A search among crystals that contain beryllium for a given electronic permittivity

Which of 8 crystals that contain beryllium has an electronic permittivity of 9.4, within 0.2? The electronic permittivity is calculated with PBE in VASP, one candidate at a time. Previously calculated values of minimum direct gap are as follows.

```
candidate	structure	minimum direct gap (eV)
Zn2BeTeS2	Imm2	1.38
ZnBeSe2	I-42d	2.41
LiBeAs	P4/nmm	1.30
Y3BePS4	P-43m	1.73
Zn2Be2SeS3	P3m1	2.06
MgBe3O4	P3m1	4.64
LiBeP	P4/nmm	1.59
BeO	wurtzite	7.43
```

The choice of candidates follows a trend seen in earlier results for crystals that contain beryllium, where a larger minimum direct gap mostly goes with a lower electronic permittivity.

The search starts with ZnBeSe2, which gives 6.6.

Since the value falls short of the target, a crystal with a smaller minimum direct gap is chosen next. This is Zn2BeTeS2, at 1.38 eV, which gives 6.7.

Too low. Moving to a smaller minimum direct gap, the next candidate is LiBeAs (1.30 eV), with a result of 9.3.

This crystal therefore meets the criterion, and the search stops after three runs.